**BaLiF3 (cubic perovskite): setting the band gap by pressure**

This entry tracks a search over pressure for BaLiF3 (cubic perovskite). The target is a band gap of 6.759 eV within 0.006 eV, and each run uses rev-vdW-DF2 in Quantum ESPRESSO. Only 0, 2, 4, 6 and 8 GPa are available as settings for the runs.

The search starts at 6 GPa, which gives 6.789 eV. Above target so far. To find out which way to go, the next run is at 8 GPa and gives 6.813 eV. The target should fall at about 3.5 GPa, going by a straight line through the last two runs. 4 GPa is the nearest available choice and gives 6.760 eV. That is within tolerance, so the search stops here.

Below is the full list of runs, kept in the order in which they were done.

| pressure (GPa) | band gap (eV) |
|---|---|
| 6 | 6.789 |
| 8 | 6.813 |
| 4 | 6.760 |